### A search over crystals of three elements for a given minimum direct gap

Among 10 crystals of three elements, one is sought with a minimum direct gap of 2.36 eV, within 0.06 eV. Since each minimum direct gap must be calculated with TASK in GPAW 26.7.0, the candidates are taken one by one. The calculations use structures that had previously been relaxed with r2SCAN+rVV10.

The table below lists the candidates together with their mean atomic mass, which is already known.

```
candidate         mean atomic mass (u)
Ge5Sn3Se8 (P1)                   84.44
SnPbBr4 (P4/nmm)                107.59
W4Te7Se (Pm)                    142.29
Sn2TeSe (Pmn2_1)                111.00
NiPSe3 (R-3)                     65.32
CdSnO2 (P4mm)                    65.78
B3PN2 (R32)                      15.24
W3Te5S (Cm)                     135.73
B3AsN2 (R32)                     22.56
W3Te5Se (Cm)                    140.94
```

Since earlier results for crystals of three elements show that a higher mean atomic mass mostly comes with a smaller minimum direct gap, the candidates are chosen with this in mind. Starting with Ge5Sn3Se8, the minimum direct gap is found to be 1.52 eV. Too low. We move to a lower mean atomic mass and take B3AsN2, whose mean atomic mass is 22.56 u. The result is 2.38 eV. This crystal is therefore the one that was sought, and the search ends here.